Which of these 10 crystals that contain tin has an effective electron mass of 0.204 mₑ, within 0.010 mₑ? We find out by calculating one candidate after another with PBE in VASP. Known minimum direct gaps of the candidates, from earlier calculations:

<table>
<tr><th>candidate</th><th>minimum direct gap (eV)</th></tr>
<tr><td>SnSiO4 (F222)</td><td>2.511</td></tr>
<tr><td>NiSnO3 (R-3)</td><td>0.850</td></tr>
<tr><td>Ti2SnPb3O9 (P4mm)</td><td>2.378</td></tr>
<tr><td>HfSi3GeSnN8 (Pm)</td><td>1.992</td></tr>
<tr><td>RbKSn2O3 (R-3m)</td><td>1.272</td></tr>
<tr><td>Si2GeSnS8 (P3)</td><td>0.933</td></tr>
<tr><td>ZrSiSn2O6 (Amm2)</td><td>2.040</td></tr>
<tr><td>SiGeSn2O8 (P2/m)</td><td>1.161</td></tr>
<tr><td>MgCd2SnSe4 (Pmm2)</td><td>1.391</td></tr>
<tr><td>HfSnO4 (I-4)</td><td>3.664</td></tr>
</table>

Earlier results for crystals that contain tin show that those with a larger minimum direct gap mostly have a larger effective electron mass. That guides the choice here.

Ti2SnPb3O9 first. Its effective electron mass is 0.527 mₑ. Too high. So next a crystal with a smaller minimum direct gap: SiGeSn2O8, whose minimum direct gap is 1.161 eV. It gives 0.211 mₑ. This is the crystal that was sought, with a value matching 0.204 mₑ.